### Which strain along [0001] under uniaxial stress brings Mg2ZnO3 (P-3m1) to the desired static permittivity

I looked for the strain along [0001] under uniaxial stress at which Mg2ZnO3 (P-3m1) has a static permittivity of 13.9, allowing 0.1 either way, using PBEsol in the unnamed code. As it stands, we can compute results at -1.6, -0.8, 0, +0.8 and +1.6 % and at no other settings.

The first run, at 0 %, gave 14.5. The result is too high, but a single run cannot indicate the direction. A second run at +0.8 % gave 14.9. The last step went the wrong way, so the next run was on the other side, at -0.8 %. It gave 14.2. Drawing a straight line through the last two results, one arrives at about -1.49 %. The closest setting available is -1.6 %, and it gave 13.9. The target is therefore reached at -1.6 %, where the value is 13.9. This required four runs.